### Finding the share of Ga replaced by B that gives AlGa2InP4 (Amm2) a target lattice parameter c

For AlGa2InP4 (Amm2), the share of Ga replaced by B is changed until the lattice parameter c comes to 22.0302 Å, within 0.0400 Å. Method: r2SCAN. Program: the unnamed code. Runs are available only at 0, 25, 50, 75 and 100 %.

The first run is at 50 %. It gives 21.7427 Å. The result is too low. One point does not give a direction. So the next run is at 25 %, giving 22.0473 Å. This is within the tolerance. The search ends. Interpolating between the runs gives about 26.4 % for exactly 22.0302 Å.